## Target mean nearest-neighbour distance for Na3AsSe4 (P-42_1c), varying the biaxial strain in the (001) plane

Goal: find the biaxial strain in the (001) plane at which the mean nearest-neighbour distance of Na3AsSe4 (P-42_1c) reaches 2.585 Å, within 0.001 Å. Calculations with PBEsol in VASP answer this. Calculations are available at 0, +0.75, +1.5 and +2.25 % and at no other settings.

At 0 % the result is 2.583 Å.
Stretching a crystal usually moves its atoms apart. With the current value too low, that points to +0.75 %, which gives 2.586 Å.
Close enough to 2.585 Å, and the search stops here.